This section shows how to search a set of 11 crystals that contain germanium for a band gap of 5.1 eV, within 0.2 eV. The band gap of each candidate is calculated in turn with PBE0@PBE in GPAW. Before these calculations were made, the structures were relaxed with r2SCAN+rVV10.

Before we begin, we collect the known values of mean atomic mass for all candidates in a table.

| candidate | structure | mean atomic mass (u) |
|---|---|---|
| Ge7SnSe8 | Cm | 78.7 |
| Ge3SnTeSe3 | Pm | 87.6 |
| GeH | P-3m1 | 36.8 |
| GeBi2Sb2Te7 | P3m1 | 135.6 |
| ZnGeO2 | P4mm | 42.5 |
| GeBi2Sb2Se7 | P3m1 | 107.2 |
| GeSnPb2F8 | P4mm | 63.1 |
| Sr2GeSnF8 | P4mm | 43.2 |
| GeBi2Sb2S7 | P3m1 | 79.9 |
| Ge4TeSe3 | Pm | 81.9 |
| GeSn2Se3S3 | Cm | 71.5 |

It helps to know a trend seen in earlier results for crystals that contain germanium: a higher mean atomic mass usually comes with a smaller band gap. We rely on this trend when picking candidates.

We begin with GeBi2Sb2Te7. Its band gap comes out as 1.2 eV. The result lies below the target. We therefore turn to GeSnPb2F8, which has a lower mean atomic mass of 63.1 u, and obtain 5.2 eV. Its value matches the target of 5.1 eV within the tolerance, so this crystal is the one we sought.